The question addressed is at which share of N replaced by C the density of states near the Fermi level of ZrN (rock salt) reaches 0.287 states/eV per atom, within 0.009 states/eV per atom. This is answered by PBE calculations in FLEUR. The structures used here had been relaxed beforehand with PBEsol. Calculations can be carried out only at the following settings: 0, 25, 50, 75 and 100 %.

A first run was made at 100 %, giving 0.156 states/eV per atom. The first run was made at an end of the available range, and the value obtained was too low. Only settings on one side therefore remain, and 50 % is used next. A value of 0.254 states/eV per atom is obtained. According to a straight line through the last two points, the target lies at about 33 %. A run at the nearest setting, 25 %, yielded 0.286 states/eV per atom. As the target is reached within the tolerance, the search is stopped. Three runs were made in all.